**A search among crystals of two elements for a chosen mean nearest-neighbour distance**

The question was which of 11 crystals of two elements has a mean nearest-neighbour distance of 2.812 Å, within 0.040 Å. The mean nearest-neighbour distance had to be calculated with SCAN in GPAW 26.7.0 for one candidate at a time. Below is the mean atomic mass of every candidate, which did not need to be calculated:

| candidate | structure | mean atomic mass (u) |
|---|---|---|
| Li2Se | antifluorite | 31 |
| RbCl | rock salt | 60 |
| YP6 | Pm-3m | 39 |
| La2O3 | P-3m1 | 65 |
| MgAu | CsCl type | 111 |
| K3Bi | Fm-3m | 82 |
| TiRh | P4/mmm | 75 |
| CdTe | rock salt | 120 |
| GaSb | zinc blende | 96 |
| MgRh | CsCl type | 64 |
| Si3Ge | P3m1 | 39 |

The search was guided by a trend seen in earlier results for crystals of two elements, namely that a higher mean atomic mass mostly comes with a larger mean nearest-neighbour distance.

The first candidate was CdTe, for which the mean nearest-neighbour distance came out as 3.023 Å.

As the value was too high, I moved to MgAu, whose mean atomic mass of 111 u is lower. It gave 2.809 Å.

The search can stop here, as this crystal matches the target value, 2.812 Å.